The aim of this search is to find the biaxial strain in the (001) plane at which the in-plane stress of LaY3N4 (Cmmm) reaches 4.8 GPa, within 0.6 GPa. Each setting is checked by a calculation with PBEsol in Quantum ESPRESSO 7.5. Calculations are limited to a fixed set of settings, namely -2, -1, +1 and +2 %.

At +2 %, the starting point, the result is 6.5 GPa.

The value obtained so far is too high. Because more stretching needs more tensile stress, the search moves to −1 %, which gives −3.5 GPa.

The results at −1 % and +2 % lie on opposite sides of the target. The run at +1 %, placed between them, returns 3.3 GPa.

The search ends without a setting that satisfies the tolerance. Its best result comes from +1 %, at 3.3 GPa. Since the target of 4.8 GPa falls between the values for the adjacent settings +1 % and +2 %, a linear estimate between them puts the matching setting near +1.5 %.